# Crystals of space group R-3m: search for a set lattice parameter a

The target was a lattice parameter a of 3.1789 Å, within 0.0400 Å, among 10 crystals of space group R-3m. Each candidate was calculated separately with PBEsol+U in VASP 6.6.1.

The candidates and their known values of mean atomic mass were as follows.

| candidate | mean atomic mass (u) |
|---|---|
| NaCrSe2 | 58.2 |
| LiCoO2 | 24.5 |
| FeO | 35.9 |
| NiO | 37.3 |
| LaCuO2 | 58.6 |
| MnS | 43.5 |
| CoO | 37.5 |
| CuScO2 | 35.1 |
| MnO | 35.5 |
| MnTe | 91.3 |

Earlier results for crystals of space group R-3m had shown that those with a higher mean atomic mass mostly had a larger lattice parameter a. This guided the choice of candidates.

LaCuO2 was calculated first and gave 3.8103 Å. This was too high, so a crystal with a lower mean atomic mass came next: CuScO2, with 35.1 u. It gave 3.2058 Å. This crystal was the one sought, and no further candidates were examined.